# Finding the strain along [110] under uniaxial stress at which BaSrTi2O6 (P4mm) reaches a target uniaxial stress

For BaSrTi2O6 (P4mm), the strain along [110] under uniaxial stress is sought at which the uniaxial stress comes to -2.461 GPa, with a tolerance of 0.400 GPa. Each run is a PBEsol calculation in VASP 6.6.1. Calculations are available only at -1.6, -0.8, +0.8 and +1.6 %.

Beginning at +0.8 %, the calculation returns 2.253 GPa.

So far the value is too high. It is known that more stretching needs more tensile stress. The next run accordingly used -1.6 % and obtained -4.473 GPa.

A straight line through the last two runs reaches the target at about -0.88 %. The nearest available setting is -0.8 %, which gives -2.183 GPa.

The result is close enough to -2.461 GPa to lie within the tolerance, so the search stops here.